Finding a target formation energy among crystals that contain oxygen

I looked among 16 crystals that contain oxygen for a formation energy of −2.311 eV/atom, within 0.040 eV/atom. The formation energy was calculated for one candidate after another, with PBE+D3(BJ) in Quantum ESPRESSO 7.5.

I already had the mean atomic mass for each candidate, as given below.

| candidate | structure | mean atomic mass (u) |
|---|---|---|
| CdSnO2 | P2_1/m | 66 |
| ZnO | P6_3/mmc | 41 |
| CuSnO2 | P4mm | 54 |
| Bi2SI2O | P-4m2 | 120 |
| Sb3AsO6 | P2_1 | 54 |
| AlPO4 | I-42m | 20 |
| Ge2CO2 | I-4m2 | 38 |
| CdGeI2O2 | Pmm2 | 78 |
| HgBiO2 | P4mm | 110 |
| AuHg3SO | Pmm2 | 141 |
| BaGeCO | P3m1 | 59 |
| LiSbO2 | P4mm | 40 |
| ZnO | wurtzite | 41 |
| MgCdH4O4 | C2/m | 20 |
| Sb2AsPO8 | Pm | 40 |
| PbO | NiAs type | 112 |

Among crystals that contain oxygen, earlier results show that those with a higher mean atomic mass mostly have a higher formation energy. I used this to guide the choice.

My first calculation was for ZnO (P6_3/mmc). The result is −1.163 eV/atom.

That is too high, so I turned next to a crystal with a lower mean atomic mass: AlPO4, whose mean atomic mass is 20 u. It gives −2.306 eV/atom.

This is the crystal sought, with a value that matches −2.311 eV/atom within the tolerance.